**Finding the pressure that gives WMoTe4 (Cm) a chosen band gap**

This section looks for the pressure that gives WMoTe4 (Cm) a band gap of 0.914 eV, allowing a tolerance of 0.010 eV. The calculations were carried out with HSE06@PBE in GPAW. Prior to the calculations reported here, each structure was relaxed with PBE+D3(BJ). It should be said that runs could only be carried out at 0, 1, 2, 3 and 4 GPa, and no intermediate settings were considered.

Starting at 0 GPa gives a value of 1.063 eV. The first run used the setting at one end of the available range, and the value it gave was too high. This meant that only the settings on one side of it were left to try, so the next run used 1 GPa, which gave 0.973 eV. A linear estimate from the last two runs puts the target at roughly 1.7 GPa, so the next run was at 2 GPa, the closest setting available. It gives 0.909 eV. The result is within the tolerance of the target, so the search finished after three runs.